**Search over thickness of a film with (100) faces for a target work function in MgMnGe (P4/nmm)**

Goal: find the thickness of a film with (100) faces at which MgMnGe (P4/nmm) has a work function of 3.98 eV within 0.01 eV, using RPBE calculations in VASP. Before the calculations, each structure was relaxed with PBE. Sampling is restricted to 3.9, 5.8, 7.8 and 9.7 Å, with nothing in between.

With 7.8 Å as the starting point, the value is 4.06 eV. One point cannot show which way lowers the value, so a second run is made at 9.7 Å: 4.10 eV.

The last step led away from the target. Reversing to 5.8 Å gives 3.98 eV. The target of 3.98 eV is met within the tolerance, and the search is complete after three runs.